This search goes through 9 crystals that contain zirconium until one reaches a formation energy of -1.71 eV/atom within 0.10 eV/atom. Calculations use PBEsol in VASP, one candidate at a time. For all candidates, the mean atomic mass is known in advance:

\begin{tabular}{lr}
\hline
candidate & mean atomic mass (u) \\
\hline
ZrHfNb2O8 (C222) & 48.63 \\
Zr2Ge2PbC (I-4m2) & 91.15 \\
ZrHfNbN3 (P-3m1) & 67.44 \\
ZrHfSi2O8 (P422) & 37.82 \\
ScZrN2 (R-3m) & 41.05 \\
ZrMoSe5 (I4mm) & 83.15 \\
Zr2AgPt (P4/mmm) & 121.35 \\
Sc2ZrNbAg4 (Pmm2) & 88.19 \\
ZrNb3C2 (Cm) & 65.66 \\
\hline
\end{tabular}

In earlier results for crystals that contain zirconium, the formation energy is mostly higher where the mean atomic mass is higher. The search relies on this within these crystals.

1. The first candidate is Zr2Ge2PbC, with a formation energy of 0.05 eV/atom.
2. Above the target, so the search turns to a lower mean atomic mass. ZrHfNb2O8, at 48.63 u, yields -3.03 eV/atom.
3. A linear estimate from the last two results points to a mean atomic mass near 66.85 u. The closest remaining candidate is ZrHfNbN3, at 67.44 u, with a result of -1.73 eV/atom.

The search therefore ends here, with this crystal as the one sought.